Using PBEsol in VASP, I went through 12 crystals that contain calcium one at a time to find one with a formation energy of -0.51 eV/atom, allowing 0.09 eV/atom.

Earlier calculations had given the volume per atom for every candidate, listed below.

```
candidate,structure,volume per atom (Å³)
CaTi2PbS6,P4/mmm,20.6
Ca4H3F5,P-43m,13.2
CaLiAgS2,I-4m2,21.4
CaZrHg2S4,Pc,23.3
Ca2MgCdI2N2,Cmm2,25.5
CaGa2,P6_3/mmc,20.4
CaTi2SnO6,Fm-3m,11.6
CaCd2,P6/mmm,24.8
CaCN2,R-3m,14.3
SrCa2Hg3,P-3m1,27.3
CaSc2HfO6,P4/mmm,12.2
CaZn2O3,C2,13.3
```

I relied on a trend seen in earlier results for crystals that contain calcium: a larger volume per atom mostly came with a higher formation energy.

The search began with CaCN2, for which I got -0.96 eV/atom.

The result was below the target, so the next candidate needed a larger volume per atom. I chose CaGa2 (20.4 Å³), which gave -0.55 eV/atom.

That matched the target of -0.51 eV/atom within the tolerance, which made this crystal the answer.